The biaxial strain in the (0001) plane at which ScInO3 (P6_3/mmc) reaches a target band gap

The aim of this experiment is to find the biaxial strain in the (0001) plane at which ScInO3 (P6_3/mmc) has a band gap of 4.522 eV, with a tolerance of 0.020 eV. The runs use GLLB-SC in GPAW 26.7.0. Structural relaxation was not part of these runs. It had been done before, with PBEsol. Calculations are available only at the following settings: -0.75, 0, +0.75 and +1.5 %.

The first run, at +0.75 %, gives 4.645 eV. A second run at +1.5 % is needed, as the value is too high and one point alone cannot show which way to go. It yields 4.524 eV. With this the target of 4.522 eV is met within the tolerance, and the search is complete.